PET-OMAD-S calculations in UPET 0.3.1 are used to find, among 14 crystals that contain lithium, one with an elastic constant C33 of 236.86 GPa. A result within 4.00 GPa counts as a match. Candidates are calculated one by one.

The table lists the volume per atom of each candidate, taken from earlier calculations.

```
candidate,structure,volume per atom (Å³)
BaLiAs,P-6m2,26.3
LiBi6Se8,R-3,26.9
LiMgSn,P6_3/mmc,21.6
LiSbS2,R-3m,19.8
LiAu2,CdI2 type,15.7
LiZn2InSe4,I-42m,23.9
Li7BiO6,R3,9.8
LiOsO3,R3c,9.7
SrLi2GeS4,I-42m,20.4
LiMoSe2,R-3m,17.0
LiYTe2,R-3m,27.5
Li2PbBiSb,P4mm,27.6
Li2PbAsP,P4mm,21.0
Li2Mg3As2Te,P4/mmm,20.0
```

Within crystals that contain lithium, the elastic constant C33 is mostly lower where the volume per atom is larger. Earlier results show this trend. It guides which candidate comes next.

The search starts with Li2PbAsP. The result is 70.56 GPa. The value falls short. Moving to a smaller volume per atom, the next candidate is LiOsO3 (9.7 Å³). It gives 238.11 GPa. The crystal meets the target. No further candidates are needed.